**A search over crystals with the zinc-blende structure for a target maximum zone-centre phonon frequency without LO shift**

Among 14 crystals with the zinc-blende structure, which one has a maximum zone-centre phonon frequency without LO shift close to 577.76 cm⁻¹? We accept anything within 20.00 cm⁻¹. Each run is an LDA calculation in Quantum ESPRESSO. Earlier calculations already give the bulk modulus for each candidate. The table shows them.

\begin{tabular}{lr}
\hline
candidate & bulk modulus (GPa) \\
\hline
AlP & 90.0 \\
AlSb & 56.8 \\
AlN & 211.3 \\
ZnSe & 72.4 \\
GaAs & 75.1 \\
GaN & 202.1 \\
BeTe & 64.5 \\
TiN & 228.3 \\
SiGe & 86.0 \\
InAs & 60.6 \\
BeSe & 84.1 \\
BN & 401.0 \\
MgSe & 51.1 \\
BAs & 147.4 \\
\hline
\end{tabular}

We can lean on earlier results for crystals with the zinc-blende structure. In those, the maximum zone-centre phonon frequency without LO shift is mostly higher where the bulk modulus is higher. So we pick candidates with that in mind. The search begins with ZnSe. Its maximum zone-centre phonon frequency without LO shift is 219.34 cm⁻¹. That is too low. So we want a crystal whose bulk modulus is higher. We take TiN, with a bulk modulus of 228.3 GPa. It gives 584.98 cm⁻¹. That result falls inside the tolerance. The search ends here with this crystal, after two runs.